Exercise: screening films with (100) faces that contain fluorine by density of states near the Fermi level

Among 11 films with (100) faces that contain fluorine, one with a density of states near the Fermi level of 0.54 states/eV per atom, within 0.02 states/eV per atom, is to be found. Candidates are calculated one by one with PBEsol in the unnamed plane-wave code.

Earlier calculations give the mean nearest-neighbour distance of each candidate, listed in the table below.

```
candidate,crystal structure,film,mean nearest-neighbour distance (Å)
Li4VMnO4F2(100),–,"9 Å, Mn at the surface",1.91
Li4VNiO4F2(100),–,"9 Å, Ni at the surface",1.82
Li4VFeO4F2(100),–,"9 Å, Fe at the surface",1.91
Sr2Fe2Se2OF2(100),I4/mmm,8.0 Å,2.29
CsKNF(100),–,"7 Å, K at the surface",2.30
Mg3Fe3Br2F10(100),–,"10 Å, Br at the surface",2.07
Mn3Co3Cl2F10(100),–,"10 Å, Cl at the surface",2.08
CsAgF3(100),I4/mcm,12.6 Å,2.25
Cs2NF(100),Imm2,5.6 Å,2.47
Mn3Co3Br2F10(100),–,"10 Å, Br at the surface",2.09
Rb2AgPdF6(100),I4/mmm,12.2 Å,2.20
```

Earlier calculations on films with (100) faces that contain fluorine show that the density of states near the Fermi level mostly increases with the mean nearest-neighbour distance. This rule, which we apply only to films with (100) faces that contain fluorine, guides the choice. We start with Mn3Co3Br2F10(100). The calculation gives 0.44 states/eV per atom. Too low. We therefore choose Rb2AgPdF6(100), whose mean nearest-neighbour distance is larger (2.20 Å), and find 0.33 states/eV per atom. This goes against our rule of thumb: Rb2AgPdF6(100) lies further from the target. Clearly the mean nearest-neighbour distance does not decide everything, and the search goes on. Since the value is too low, we look for a larger mean nearest-neighbour distance. CsKNF(100), at 2.30 Å, gives 0.84 states/eV per atom. A straight line through the last two results puts the target at a mean nearest-neighbour distance of about 2.24 Å. Of the remaining crystals, CsAgF3(100) comes nearest (2.25 Å), and it gives 0.22 states/eV per atom. Drawing a straight line through the last two points, we expect the target near a mean nearest-neighbour distance of 2.28 Å. The closest remaining candidate is Sr2Fe2Se2OF2(100), at 2.29 Å, which yields 0.53 states/eV per atom. Since this crystal meets the target, the search is finished after five runs.